## Screening crystals of space group P4/mmm that contain nitrogen for a target shear modulus

One candidate at a time, MACE-MPA-0 runs in MACE look for a crystal among 13 crystals of space group P4/mmm that contain nitrogen with a shear modulus of 159.6 GPa, within 5.0 GPa. The table lists the formation energy of each candidate, as known from earlier calculations.

| candidate | formation energy (eV/atom) |
|---|---|
| LuTiN2 | -1.727 |
| Ca3AlN3 | -0.829 |
| HfTiN2 | -1.780 |
| ZrVN2 | -1.297 |
| Zn2Fe6BN | -0.065 |
| Ca3GaN3 | -0.739 |
| HfNbCN | -1.203 |
| ZrHf5N6 | -1.804 |
| LiAu2N | 0.209 |
| ZrVCN | -1.000 |
| NbCrN2 | -0.649 |
| Lu2PN | -1.410 |
| HfVN2 | -1.401 |

Earlier results for crystals of space group P4/mmm that contain nitrogen show that a higher formation energy mostly goes with a lower shear modulus, which guides the choice.

LiAu2N comes first. Its shear modulus is 21.5 GPa.

Since the result falls short of the target, the next candidate is chosen with a lower formation energy. This is LuTiN2, with a formation energy of -1.727 eV/atom, and its calculation yields 158.8 GPa.

The result meets the target of 159.6 GPa, which ends the search with this crystal.